Screening crystals that contain zirconium for a target formation energy

Among 11 crystals that contain zirconium, we look for a formation energy of -0.73 eV/atom, to within 0.10 eV/atom, running LDA in GPAW 26.7.0 for one candidate after another. Each candidate's volume per atom, known from earlier calculations, is shown in the table.

| candidate | volume per atom (Å³) |
|---|---|
| ZrHf (WC type) | 21.29 |
| ZrPbS3 (Pnma) | 22.24 |
| Zr4CdSnC2 (P-6m2) | 17.19 |
| ZrGeO4 (I-4m2) | 12.07 |
| ZrHfC (R3m) | 15.94 |
| ZrHf3O8 (P-43m) | 10.53 |
| ZrHf (CsCl type) | 20.76 |
| ZrTa3Si4 (Pmm2) | 15.80 |
| Ba2ZrHfO6 (P4/mmm) | 14.13 |
| ZrTiSi3Ge (C2) | 15.15 |
| Ba2ZrSi2O8 (P4bm) | 14.67 |

Among crystals that contain zirconium, earlier results show that a larger volume per atom mostly goes with a higher formation energy, and the choice follows this.

First up: Ba2ZrSi2O8, with a formation energy of -3.37 eV/atom. Too low. Turning to a larger volume per atom, the next candidate is ZrHf (WC type) (21.29 Å³), which gives 0.00 eV/atom. Drawing a straight line through the last two points suggests a volume per atom of roughly 19.86 Å³, so ZrHf (CsCl type) (20.76 Å³) is next. It gives 0.09 eV/atom. Contrary to the rule of thumb, ZrHf (CsCl type) takes the result away from the target, showing that volume per atom is not the whole story. Searching continues. Since the result exceeds the target, Zr4CdSnC2 follows, with a smaller volume per atom of 17.19 Å³, and yields -0.77 eV/atom. That matches the target of -0.73 eV/atom, so this is the crystal the search was looking for. Total: four runs.